My aim was to find the pressure for which the volume per atom of LuNiSb (half-Heusler) comes to 17.9 Å³ with an accuracy of 0.1 Å³. I did this with LDA in GPAW. I could only run the calculations at 0, 2, 4 and 8 GPa.

For a starting point I chose 0 GPa. This gave 18.9 Å³.

Because pressure lowers the volume per atom, and my value was too high, I tried 4 GPa next and obtained 18.4 Å³.

The straight line through the two most recent points meets the target at about 8.0 GPa, so I chose 8 GPa as the nearest possible setting. This gave 17.9 Å³.

Because this result is within the tolerance of the target, I did not need any further runs.